Screening crystals of space group P31m for a target band gap

Which of 12 crystals of space group P31m has a band gap of 0.240 eV, within 0.040 eV? The band gap is calculated with PBE in GPAW 26.7.0 for one candidate at a time. All crystal structures come from a prior relaxation with PBEsol. Known mean atomic mass for all candidates:

| candidate | mean atomic mass (u) |
|---|---|
| Cu6I3Br2F | 78.40 |
| Ga6AsN5 | 46.94 |
| Si2SnC | 46.72 |
| GaSb5As2N4 | 73.70 |
| Al2In3BSb3P3 | 72.29 |
| Al5GaAs2N4 | 34.21 |
| InB5N6 | 21.08 |
| Zn2CdO3 | 48.53 |
| Zn6Te3SeS2 | 76.51 |
| Ga6As5N | 67.25 |
| Cd6Te3SeS2 | 100.03 |
| Hg6Te3SeS2 | 144.12 |

For crystals of space group P31m, earlier results indicate that band gaps mostly fall as mean atomic masses rise. Candidates are chosen accordingly.

The search begins with Ga6As5N, which gives 0.000 eV. The value is too low. Zn2CdO3, with a lower mean atomic mass of 48.53 u, comes next and gives 0.229 eV. This crystal satisfies the search for 0.240 eV. Total: two runs.